Finding the biaxial strain in the (001) plane at which MnCoNi6 (P4/mmm) reaches a chosen maximum atomic spin moment

Here the aim is to adjust the biaxial strain in the (001) plane until the maximum atomic spin moment of MnCoNi6 (P4/mmm) comes within 0.01 μB of 3.20 μB. Each run is a calculation with optB88-vdW in VASP 6.6.1. It should be mentioned that the crystal structures were taken from an earlier relaxation with PBEsol. It should be kept in mind that runs are possible at -1.6, -0.8, 0, +0.8 and +1.6 % and at no other settings.

We begin at 0 % and obtain 3.23 μB. This is too high. Since a single run does not tell us in which direction to go, we make a second run at +0.8 %, which gives 3.25 μB. We moved in the wrong direction, so the next setting is −1.6 %, on the other side. There we find 3.18 μB. The last two runs define a straight line, which crosses the target at approximately −0.91 %. At the nearest available setting, −0.8 %, we obtain 3.21 μB. This is within the tolerance of the target, so the search ends here after four runs.